Using PET-MAD-S 1.6 in UPET 0.3.1, we looked for the biaxial strain in the (100) plane at which the strain normal to the plane of AlCuPt2 (P4/mmm) equals 0.8 % to within 0.1 %. The settings open to us are -1, -0.5, +0.5 and +1 %, and no runs are possible in between.

The search begins at +0.5 %, where the value is -0.5 %. Our current value is too low. Physics points the way here: a crystal that is stretched in a plane usually gets thinner across it. Following that, we moved to -1 % and obtained 1.0 %.

Because the runs at -1 % and +0.5 % lie on either side of the target, we run at -0.5 % next and obtain 0.5 %. The target of 0.8 % lies between the results for -1 % and -0.5 %, two neighbouring settings, and neither is close enough to count. The search therefore ends with -1 % as the closest setting, at 1.0 %. Linear interpolation between the two results suggests the target would be reached at about -0.80 %.